**Finding the share of As replaced by Sb that gives GaB5As6 (Cm) a chosen lattice parameter c**

Wanted is the share of As replaced by Sb at which the lattice parameter c of GaB5As6 (Cm) comes to 8.955 Å, give or take 0.040 Å. The answer comes from calculations with r2SCAN in the unnamed plane-wave code. The available settings are limited to 0, 33.3, 50, 83.3 and 100 %.

At 50 %, the first calculation gives 8.692 Å. The result lies below the target. The direction is not yet known from a single run. A second run at 100 % gives 9.108 Å.

By a straight line through the last two results, the target lies at about 82 %. The nearest setting available is 83.3 %. There the result is 8.969 Å. This meets the target of 8.955 Å. The search took three runs.

The table lists each run described above, in order.

| share replaced (%) | c (Å) |
|---|---|
| 50 | 8.692 |
| 100 | 9.108 |
| 83.3 | 8.969 |